The question addressed is at which biaxial strain in the (0001) plane the minimum direct gap of Sc3GaO6 (R3) comes to 4.32 eV, within 0.01 eV. It is answered with WC calculations in Quantum ESPRESSO 7.5. Structural relaxation had been carried out separately, with r2SCAN, prior to these calculations. Calculations can be carried out at -0.5, 0, +0.5 and +1 % and at no other settings.

A first run is made at 0 % and gives 4.35 eV. A second run at +0.5 % is needed, because the first value is too high and one run gives no direction. It yields 4.32 eV. The tolerance is met, and the search is concluded after two runs.